The aim is to find the pressure at which the mean nearest-neighbour distance of InAu2 (P6_3/mmc) reaches 2.841 Å, within 0.006 Å. This is determined by calculations with PET-OMat-S in UPET. Calculations are available only at the following settings: 0, 5, 10 and 15 GPa.

At 5 GPa, the starting point, the calculation returns 2.789 Å. With the value too low, the relation that pressure usually brings the atoms closer together determines the side on which to continue. The run at 0 GPa returns 2.837 Å. This value agrees with the target of 2.841 Å within the tolerance, so no further run is required.